### Adjusting the biaxial strain in the (010) plane to set the minimum direct gap of ZnSiO3 (Imm2)

In this section, the biaxial strain in the (010) plane was sought at which the minimum direct gap of ZnSiO3 (Imm2) reached 2.45 eV to within 0.01 eV. The runs were made with PBEsol in GPAW 26.7.0. No settings other than -2, -1, 0, +1 and +2 % could be used for the runs.

Starting at -2 %, the calculation gave 2.62 eV.

The first run used the extreme setting at one end of the available range, and its value was already too high. Only settings on one side of it could therefore bring the value down, and the next run used -1 %, which gave 2.57 eV.

A straight line through the two most recent runs met the target at roughly +1.4 %. Since +1 % was the nearest available setting, it was taken next. It gave 2.45 eV.

It fell within the tolerance, so the search stopped at this point.